### How the biaxial strain in the (0001) plane can bring Ga3AlN4 (R-3m) to a wanted density

To find out at which biaxial strain in the (0001) plane the density of Ga3AlN4 (R-3m) equals 6.48 g/cm³ to within 0.02 g/cm³, a series of PET-OMat-S calculations was run in UPET. Only the settings -0.75, 0, +0.75 and +1.5 % were available for the runs.

A first run was made at 0 % and gave 6.43 g/cm³. Physics gives a clear hint here: stretching a crystal usually lowers its density. With the value too low, the next setting to try was −0.75 %, and it produced 6.52 g/cm³. Neither −0.75 % nor 0 % meets the tolerance, although the target of 6.48 g/cm³ lies between their results and the two settings are neighbours. The closest result is 6.52 g/cm³, from −0.75 %. Drawing a straight line between both results gives about −0.42 % for the target.